At which share of Zn replaced by Mg does the Poisson's ratio of ZnO (zinc blende) come to 0.3784, within 0.0020? Calculations with PBEsol, run in VASP 6.6.1, are used to find out. The settings open to calculation are limited to 0, 25, 50, 75 and 100 %.

At 75 %, the first calculation gives 0.3445.

The result falls short of the target, and a second point is needed to see which way to go. At 50 % the value is 0.3558.

The last two runs, joined by a straight line, reach the target at approximately 0 %. The next run is therefore at 0 %, which gives 0.3772.

This meets the target within the tolerance, so the search is complete after three runs.

Each calculation mentioned above appears in the following table, ordered as it was run.

```
share replaced (%)  Poisson's ratio
75                           0.3445
50                           0.3558
0                            0.3772
```